In this example, the question is at which biaxial strain in the (001) plane the mean nearest-neighbour distance of IrMo3 (Pm-3n) reaches 2.5515 Å, within 0.0005 Å. To answer it, we run calculations with MACE-MPA-0 in MACE 0.3.16. Keep in mind that runs can only be done at the following settings: -1.2, 0, +1.2 and +2.4 %.

At -1.2 %, the first run comes out at 2.5322 Å.
So far the value is too low. Since stretching a crystal usually moves its atoms apart, the next setting should lie on the side this points to, so we try +1.2 %. It gives 2.5530 Å.
Because the target sits between the values at -1.2 % and +1.2 %, the next setting is 0 %, which yields 2.5517 Å.
That is within the tolerance of the target, so the search is finished.
For a finer answer, interpolation between the runs puts exactly 2.5515 Å at roughly -0.01 %.